Search among crystals of space group P6_3/mmc for a crystal with a set mean nearest-neighbour distance

It is to be found which of 11 crystals of space group P6_3/mmc reaches a mean nearest-neighbour distance of 2.5427 Å to within 0.0400 Å. For this, SevenNet-0 calculations in SevenNet are run on one candidate at a time. The mean atomic mass of each candidate is already known and is listed below.

| candidate | mean atomic mass (u) |
|---|---|
| BaZrS3 | 64.95 |
| NdAuPb | 182.80 |
| Nb3Sn | 99.36 |
| InAuO2 | 85.95 |
| BaZrSe3 | 93.09 |
| BaZrTe3 | 122.27 |
| Hf2S | 129.68 |
| Ba3SrNb2O9 | 55.29 |
| ScTlS2 | 78.36 |
| RbF | 52.23 |
| Ba3Nb2PbO9 | 63.27 |

The selection is guided by a trend seen in earlier results for crystals of space group P6_3/mmc: where the mean atomic mass is higher, the mean nearest-neighbour distance is mostly larger as well.

A first calculation was made for Ba3Nb2PbO9, giving 2.1869 Å. The value is too low. The search moves to a higher mean atomic mass. For Nb3Sn, with 99.36 u, the result is 2.8922 Å. A linear estimate from the last two results places the target near a mean atomic mass of 81.48 u. The closest remaining candidate is ScTlS2, at 78.36 u, for which 2.7610 Å was obtained. That is too high, so the next candidate should have a lower mean atomic mass: BaZrS3, with a mean atomic mass of 64.95 u. It gives 2.7532 Å. The search has been concluded without a match. On the basis of the results obtained so far and the rule used to guide the search, the wanted crystal is expected to have a mean atomic mass between 63.27 u and 64.95 u, but none of the untried candidates falls in that range. The closest result, 2.7532 Å, was obtained for BaZrS3.